Finding a target minimum direct gap within crystals of three elements

Goal: a minimum direct gap of 2.726 eV, with a tolerance of 0.100 eV. Candidates: 11 crystals of three elements. Method: r2SCAN in VASP 6.6.1, one crystal per run. Before these calculations, all structures had been relaxed with PBEsol. Known in advance, the mean atomic mass of each candidate is listed below:

```
candidate  structure  mean atomic mass (u)
AlAgO2          R-3m                    42
GaAlN2           R3m                    31
PbTiO3          I4/m                    61
YGa4N5          R-3m                    44
MgSn4O5       P6_3mc                    58
TiFe2Sn      Heusler                    70
AlCuCl4        P-42c                    39
BaGeO3          R-3m                    52
MgZn2Se3       I-4m2                    65
Nb2Te2O9        Fdd2                    45
Hf2SN2          Immm                    83
```

The choice rests on earlier results for crystals of three elements. There, the minimum direct gap is mostly smaller where the mean atomic mass is higher. MgSn4O5 comes first, with a minimum direct gap of 0.849 eV. Too low. A crystal with a lower mean atomic mass comes next: GaAlN2, at 31 u. It gives 3.196 eV. Linear estimate from the last two results: a mean atomic mass near 36 u. Of the remaining candidates, AlCuCl4, at 39 u, comes nearest. Result: 3.263 eV. Against the tendency, AlCuCl4 landed further from the target. Clearly mean atomic mass alone does not decide. To bring the value down, the next candidate has a higher mean atomic mass: Nb2Te2O9 (45 u). It returns 3.350 eV. The rule of thumb fails for Nb2Te2O9, whose result drifted from the target. More than mean atomic mass is at work. To bring the value down, the next candidate has a higher mean atomic mass: BaGeO3 (52 u). It returns 2.781 eV. BaGeO3 meets the target with 2.781 eV, after five runs.